Density of Sr2TiNbO6 (P4/mmm) as a function of pressure

Target: density of Sr2TiNbO6 (P4/mmm) equal to 5.62 g/cm³ (tolerance 0.01 g/cm³). Varied: pressure. Method: PBEsol, VASP. The permitted settings are 0, 2, 4 and 6 GPa. No other values can be requested.

The first run, at 2 GPa, gives 5.56 g/cm³. Value so far: too low. Physically, pressure raises the density. The search therefore moves to 4 GPa, with the result 5.62 g/cm³. That lies within the tolerance, so no further runs are made.